**Screening of crystals that contain indium for a target bulk modulus**

The aim was to identify, among 13 crystals that contain indium, a crystal whose bulk modulus equals 51 GPa to within 5 GPa. Calculations at the PET-OMAD-S level were run with UPET 0.3.1 for one candidate at a time. The candidates are listed below together with their volume per atom, taken from earlier calculations.

```
candidate    structure  volume per atom (Å³)
InAuO2        P6_3/mmc                  14.6
Al2Ga3InP6          P1                  21.0
YSc2In2N5         R-3m                  12.3
HfInAu2        Heusler                  18.7
In5As2P3            Cm                  26.5
LiIn3As2Se2      P-4m2                  27.0
AlGa3InN5           P1                  11.9
Al2In2SbAs3        R3m                  27.1
LuYIn6          P4/mmm                  23.5
ScInO3        P6_3/mmc                  12.7
AlInTe3            R-3                  29.1
InPt5P          P4/mmm                  15.5
Ga3InBi3P          R3m                  29.8
```

Since, for crystals that contain indium, a larger volume per atom has mostly been accompanied by a lower bulk modulus in earlier results, candidates are chosen with this in view. For YSc2In2N5, calculated first, the result was 178 GPa. Since the last result was too high, a candidate with a larger volume per atom was taken. For In5As2P3 (26.5 Å³), 60 GPa was obtained. Drawing a straight line through the previous two results pointed to a volume per atom of about 27.6 Å³. Among those left, Al2In2SbAs3 (27.1 Å³) was closest. Its result was 54 GPa. This crystal meets the tolerance and is recorded as the result of the search, which required three runs.